Calculations with PBEsol in GPAW 26.7.0 determine the band gap of 11 crystals of space group R-3m that contain sulfur, one at a time, until one comes to 1.350 eV, within 0.070 eV. For each candidate, the volume per atom is known from earlier calculations:

```
candidate,volume per atom (Å³)
Co3Pb2S2,16.1
CsLuS2,26.8
Ge2SeS,20.2
Ge2TeS,22.1
ScAgS2,18.6
NaInS2,20.7
HfSn3S8,23.0
InCo3BiS2,15.6
ZrTiS4,17.1
NaTlS2,21.8
YTlS2,25.0
```

For crystals of space group R-3m that contain sulfur, earlier results link the volume per atom to the band gap: where the volume per atom is larger, the band gap is mostly larger. The choice of candidates follows this.

For Ge2SeS, the first candidate, the band gap comes out as 0.000 eV.

With the value too low, the next candidate is CsLuS2, with a larger volume per atom (26.8 Å³). It yields 1.840 eV.

A straight line through the last two results puts the target at a volume per atom of about 25.0 Å³. YTlS2 comes nearest among those left, at 25.0 Å³, and gives 1.326 eV.

This is the crystal sought. The search took three runs.